### Locating the pressure at which ZnNiSn2 (P-3m1) reached the desired volume per atom

We sought the pressure at which ZnNiSn2 (P-3m1) had a volume per atom of 18.5 Å³, within 0.1 Å³, and answered the question with r2SCAN in VASP 6.6.1. Calculations could be performed at 0, 2.5, 5 and 7.5 GPa, and at these settings alone.

The first run, at 0 GPa, gave 19.0 Å³. Because pressure lowers the volume per atom, and the value up to this point was too high, 5 GPa was taken as the next setting. It yielded 18.1 Å³. The last two runs, joined by a straight line, pointed to about 2.8 GPa. The next run was therefore made at 2.5 GPa, the nearest setting available, and gave 18.5 Å³. This lay within the tolerance of the target, and the search ended there after three runs.

The entries in the table below follow the sequence in which the calculations were performed.

```
pressure (GPa)  volume per atom (Å³)
0                               19.0
5                               18.1
2.5                             18.5
```